## Strain along [100] under uniaxial stress and the volume per atom of La2MgZrO6 (P2_1/c)

Calculations with PBEsol in VASP 6.6.1 are used to determine the strain along [100] under uniaxial stress at which La2MgZrO6 (P2_1/c) has a volume per atom of 13.121 Å³, within 0.005 Å³. Runs can be carried out at -0.75, 0, +0.75 and +1.5 %, and at no other settings.

A first calculation is made at 0 % and gives 13.050 Å³. Given that stretching a crystal usually gives it more volume, and that the present value is too low, the setting +1.5 % follows. Its result is 13.120 Å³. Since the target of 13.121 Å³ is met within the tolerance, the search stops here.